Screening crystals of four elements for a given minimum direct gap

The aim is to find, among 10 crystals of four elements, one with a minimum direct gap of 3.75 eV, to within 0.09 eV. Candidates are calculated one after another with RS-DDH, using VASP 6.6.1. The crystal structures were relaxed beforehand with PBEsol, a different method from the one used for these values.

Each candidate's mean atomic mass is known beforehand:

```
candidate,structure,mean atomic mass (u)
Li2Ga2TeO3,C2,41
GaCd2AgTe4,I-42m,114
Zn2AlPN4,I-4,31
Li2Ga2TeSe3,C2,65
Mg4CdSe3S2,I-4m2,51
ScZn2PN4,I-4,33
Li2Ga2TeS3,C2,47
Ca2GaAgTe4,I-42m,96
Zn2InPN4,I-4,42
Zn2GaPN4,I-4,36
```

Earlier results for crystals of four elements show that those with a higher mean atomic mass mostly have a smaller minimum direct gap. This guides the choice of the next candidate. For Mg4CdSe3S2, the first candidate, the result is 3.61 eV. Too low, so a lower mean atomic mass is wanted next. Li2Ga2TeS3, with 47 u, gives 3.76 eV. Since this lies within the tolerance, the search ends with this crystal.